Goal: among 13 films with (100) faces that contain oxygen, find one whose work function is 4.006 eV, allowing 0.200 eV either way. We run PBE in SIESTA for one candidate at a time.

For each candidate, the mean nearest-neighbour distance is already known from earlier calculations:

\begin{tabular}{lrrr}
\hline
candidate & crystal structure & film & mean nearest-neighbour distance (Å) \\
\hline
RuO2(100) & – & 11 Å, O at the surface & 1.9411 \\
Ru5Se2O8(100) & – & 11 Å, Se at the surface & 2.0136 \\
Ir5Se2O8(100) & – & 11 Å, Se at the surface & 2.0277 \\
Ba2CuO3(100) & Immm & 7.6 Å & 2.1588 \\
VO2(100) & – & 9 Å, O at the surface & 1.8441 \\
RhIrO4(100) & Cmmm & 9.6 Å & 1.9600 \\
Ba6Ca4Pd5O15(100) & – & 10 Å, Ca at the surface & 2.1952 \\
Ba6Pd5Pb4O15(100) & – & 10 Å, Pb at the surface & 2.2128 \\
CaSc2CO2(100) & I4/mmm & 5.9 Å & 2.1642 \\
Ir5S2O8(100) & – & 11 Å, S at the surface & 2.0100 \\
SrCu2O3(100) & Cmmm & 6.0 Å & 2.0393 \\
NbWO4(100) & Cmmm & 3.5 Å & 1.9618 \\
Ba6Sr4Pd5O15(100) & – & 10 Å, Sr at the surface & 2.2099 \\
\hline
\end{tabular}

To choose among the candidates, we lean on earlier results for films with (100) faces that contain oxygen. In those, a larger mean nearest-neighbour distance mostly came with a smaller work function.

The first candidate is VO2(100), and its work function comes out as 5.733 eV. The result is above the target, so we move to a larger mean nearest-neighbour distance and try NbWO4(100), at 1.9618 Å. It gives 5.797 eV. For NbWO4(100), the value went the wrong way despite the rule of thumb. Clearly the mean nearest-neighbour distance does not tell the whole story, but we keep going. To bring the value down, we choose a crystal with a larger mean nearest-neighbour distance, namely SrCu2O3(100) (2.0393 Å). The result is 4.029 eV. So this crystal matches within the tolerance, and the search stops here.